## Selecting from crystals of space group Pm-3m that contain sulfur a crystal with a required Young's modulus

Which of 12 crystals of space group Pm-3m that contain sulfur has a Young's modulus of 82 GPa, within 3 GPa? To find out, the Young's modulus was calculated for one candidate after another with PET-OMAD-S in UPET 0.3.1.

The formation energy of each candidate is already known from earlier calculations and is listed in the table below.

<table>
<tr><th>candidate</th><th>formation energy (eV/atom)</th></tr>
<tr><td>LaY3S4</td><td>−2.099</td></tr>
<tr><td>Na8SeS3</td><td>−1.061</td></tr>
<tr><td>Ca3GeS</td><td>−0.970</td></tr>
<tr><td>Ca3SiS</td><td>−0.858</td></tr>
<tr><td>Li8SeS3</td><td>−1.334</td></tr>
<tr><td>SrCa3S4</td><td>−2.197</td></tr>
<tr><td>Mg3PbS4</td><td>−1.123</td></tr>
<tr><td>Na8Se3S</td><td>−1.045</td></tr>
<tr><td>Ba3MgS4</td><td>−1.751</td></tr>
<tr><td>K8SeS3</td><td>−1.085</td></tr>
<tr><td>Y4PS3</td><td>−2.076</td></tr>
<tr><td>La4PS3</td><td>−1.947</td></tr>
</table>

Earlier results for crystals of space group Pm-3m that contain sulfur show that those with a higher formation energy mostly have a lower Young's modulus, and this was used to guide the choice of candidates.

The calculation for Y4PS3, the first candidate, gives 118 GPa. Since the result is too high, I moved to Li8SeS3, whose formation energy is higher at −1.334 eV/atom, and this gives 71 GPa. The result falls short of the target, so Ba3MgS4 was chosen for its lower formation energy (−1.751 eV/atom). It gives 68 GPa. For Ba3MgS4 the value went the wrong way, which shows that the formation energy does not decide everything. The search carries on from here. Since the result is too low, I moved to La4PS3, whose formation energy is lower at −1.947 eV/atom, and this gives 83 GPa. Since this is within the tolerance, the search ended here with the crystal that was being looked for, having needed four runs.